Target: an elastic constant C11 of 59.71 GPa, within 7.00 GPa, among 11 crystals of space group I4_1/amd. Candidates are computed one by one using PBEsol in VASP 6.6.1.

Each candidate's volume per atom, from earlier calculations:

```
candidate  volume per atom (Å³)
Sn                         26.8
Ge2Sn                      26.7
InPO4                      11.1
LuVS4                      22.4
SrCu2O2                    14.4
LuInN2                     12.9
YSbO4                      14.6
YInN2                      13.5
CaCrO4                     13.5
CaZnO2                     11.7
SiGe2                      21.7
```

The choice is guided by earlier results for crystals of space group I4_1/amd: where the volume per atom is larger, the elastic constant C11 is mostly lower. The search begins with SrCu2O2, at 111.48 GPa. Since the value is too high, we pick SiGe2 with its larger volume per atom (21.7 Å³) and obtain 158.60 GPa. SiGe2 took the value further from the target despite its volume per atom, so the rule of thumb has limits here. We continue. Since the value is too high, we pick Sn with its larger volume per atom (26.8 Å³) and obtain 64.25 GPa. The target, 59.71 GPa, is met within tolerance, so the search ends with this crystal after three runs.